We search for the pressure at which the lattice parameter b of CuSiO3 (Pmn2_1) reaches 4.31 Å within 0.01 Å, computing each run with LDA in the unnamed plane-wave code. Runs are possible only at 0, 0.5, 1, 1.5 and 2 GPa, and the search therefore stays within this set.

The first run, at 1 GPa, gives 4.27 Å. The current value is too low. Since pressure usually shortens the lattice parameters, the search moves to 0 GPa, which gives 4.37 Å. The last two runs define a line that meets the target at roughly 0.60 GPa. We take the nearest setting, 0.5 GPa, and get 4.31 Å. The result meets the target of 4.31 Å within the tolerance, so the search stops here.